## Finding the biaxial strain in the (001) plane at which Al2GaInSe6 (Cm) reaches a set volume per atom

Search over biaxial strain in the (001) plane for Al2GaInSe6 (Cm). Target volume per atom: 28.935 Å³ within 0.090 Å³. Each run is an r2SCAN calculation in VASP. The choice is limited to -1.2, 0, +1.2 and +2.4 %. Runs at other settings are not possible.

The search starts at 0 %, which gives 28.341 Å³.
The result is too low. From physics, stretching a crystal usually gives it more volume. That points to +2.4 % as the next setting. +2.4 % gives 29.511 Å³.
The last two points on a straight line give about +1.2 % for the target. The run goes to +1.2 %, the nearest option, and gives 28.910 Å³.
The value is within the tolerance. The target was 28.935 Å³. Runs made: three runs.